Search for a target volume per atom among crystals of four elements

This entry documents a search among 12 crystals of four elements for a volume per atom of 27.408 Å³ (tolerance 0.800 Å³), evaluating candidates individually with r2SCAN in VASP. For every candidate, the mean atomic mass is available in advance, as shown here.

\begin{tabular}{lr}
\hline
candidate & mean atomic mass (u) \\
\hline
CaMg2PN (P4/mmm) & 26.7 \\
MgZnSn2O6 (R3) & 42.3 \\
AlGa2As2N (Cm) & 55.0 \\
Al4In2As5P (Pm) & 61.9 \\
Ge6Te2SeS3 (C2/m) & 72.2 \\
Zn5TeSe2S2 (I-4m2) & 67.7 \\
In5Bi2AsP2 (Cm) & 112.9 \\
Al2In2BiAs3 (Pm) & 89.7 \\
In4TeSe2S (Fmm2) & 97.1 \\
Hf2TiTaO8 (P2) & 59.5 \\
YSc4Ga2N7 (Cm) & 36.2 \\
BaPbPI (Pmm2) & 125.6 \\
\hline
\end{tabular}

In earlier results for crystals of four elements, the volume per atom was mostly larger when the mean atomic mass was higher. This tendency is used to select among the candidates.

The first candidate is AlGa2As2N, with a volume per atom of 18.245 Å³.

Since the result is below target, Al2In2BiAs3 is chosen for its higher mean atomic mass of 89.7 u. It gives 27.703 Å³.

As the result falls within the tolerance, this crystal is the one the search was for.